## Setting the mean nearest-neighbour distance of Sr2HfTiO6 (P4/mmm) through the pressure

For Sr2HfTiO6 (P4/mmm), I look for the pressure at which the mean nearest-neighbour distance comes to 2.1157 Å, within 0.0020 Å, using PBEsol in Quantum ESPRESSO 7.5. The available runs cover 0, 3, 6 and 12 GPa, with nothing in between.

I start at 3 GPa and get 2.1254 Å. The value so far is too high. Since pressure usually brings the atoms closer together, I move to 12 GPa, which gives 2.0948 Å. A straight line through the last two runs reaches the target at about 5.9 GPa. The nearest setting available is 6 GPa, and it gives 2.1145 Å. This lies within the tolerance, so I stop the search.